## A crystal with a set volume per atom, chosen from crystals of four elements

One candidate at a time, LAK calculations in VASP 6.6.1 give the volume per atom of 13 crystals of four elements, with the aim of reaching 12.70 Å³ within 1.00 Å³. For every candidate, the mean atomic mass is known in advance. The values are as follows.

```json
[
  {"candidate": "VWCS", "structure": "R3m", "mean atomic mass (u)": 69.71},
  {"candidate": "YSc2Al2N5", "structure": "R3m", "mean atomic mass (u)": 30.28},
  {"candidate": "RbK2AuO", "structure": "P4/mmm", "mean atomic mass (u)": 75.33},
  {"candidate": "BaZnPF", "structure": "P4/nmm", "mean atomic mass (u)": 63.17},
  {"candidate": "AlGaIn2N4", "structure": "Cm", "mean atomic mass (u)": 47.80},
  {"candidate": "LaYAl2O6", "structure": "R32", "mean atomic mass (u)": 37.78},
  {"candidate": "LaYAl2O6", "structure": "Imm2", "mean atomic mass (u)": 37.78},
  {"candidate": "CsRbPtI6", "structure": "F-43m", "mean atomic mass (u)": 130.54},
  {"candidate": "RbSn4P3O12", "structure": "F-43c", "mean atomic mass (u)": 42.26},
  {"candidate": "Al2GaB3N6", "structure": "P3m1", "mean atomic mass (u)": 20.01},
  {"candidate": "K2Ca2BiAs", "structure": "P4mm", "mean atomic mass (u)": 73.71},
  {"candidate": "HfTiCN", "structure": "P4/mmm", "mean atomic mass (u)": 63.09},
  {"candidate": "YAl10InN12", "structure": "P-1", "mean atomic mass (u)": 26.73}
]
```

The search is guided by earlier results for crystals of four elements, in which those with a higher mean atomic mass mostly also have a larger volume per atom.

CsRbPtI6 is calculated first. Its volume per atom is 42.49 Å³.

This is above the target, and AlGaIn2N4 is chosen next for its lower mean atomic mass of 47.80 u. It yields 13.51 Å³.

This is the crystal sought, since its result meets the target of 12.70 Å³.